The aim is to find the share of Au replaced by Rh at which Au (fcc) attains a shear modulus of 23.8 GPa, to within 4.0 GPa. Calculations with PBEsol in Quantum ESPRESSO 7.5 provide the answer. We restrict the runs to 0, 25, 75 and 100 %, and no intermediate settings are computed.

A first run at 75 % returns 98.6 GPa.

The first value is too high, but the way down is not yet clear. A run at 0 % gives 24.5 GPa.

The value now falls within the tolerance, which ends the search after two runs.